Calculations with PBE+D3 in SIESTA are used to find the strain along [001] under uniaxial stress at which LaBO3 (P2_1/m) has a transverse strain of 0.38 %, to within 0.05 %. The choice is limited to -2, -1, +1 and +2 %, because runs were possible only at these settings.

The search begins at +2 %, and the result there is −0.45 %. Up to this point the value was too low. It is known that a crystal that is stretched in one direction usually shrinks across it, so the search moved to +1 % and obtained −0.23 %.

A linear estimate from the last two runs puts the target at about −1.8 %, so the next run is at −2 %, the nearest setting available. It gives 0.46 %. The target lies between the results at −2 % and +1 %, so the next run is at −1 %, between them. It gives 0.23 %. The target of 0.38 % lies between the results for −2 % and −1 %, which are neighbours among the available settings. Neither result is within the tolerance, so the search found no matching setting. The nearest is −2 % at 0.46 %, and linear interpolation puts the target at about −1.7 %.